At what biaxial strain in the (001) plane does the volume per atom of Zr2VRu3Si3 (Amm2) reach 15.445 Å³, within 0.040 Å³? We answer this with PBE calculations in Quantum ESPRESSO. Runs are limited to -2.4, -1.2, 0, +1.2 and +2.4 %, and no intermediate settings are available.

Starting at 0 %, we obtain 15.247 Å³. Physically, stretching a crystal usually gives it more volume. As the value so far is too low, the next run was made with +2.4 %, which yields 15.697 Å³. From the last two runs, a linear estimate puts the target at roughly +1.1 %. The run at +1.2 %, the nearest available setting, gives 15.472 Å³. The deviation from the target is now within the tolerance. In all, three runs were made.

The table below gives the complete set of runs described here, in chronological order.

<table>
<tr><th>strain (%)</th><th>volume per atom (Å³)</th></tr>
<tr><td>0</td><td>15.247</td></tr>
<tr><td>2.4</td><td>15.697</td></tr>
<tr><td>1.2</td><td>15.472</td></tr>
</table>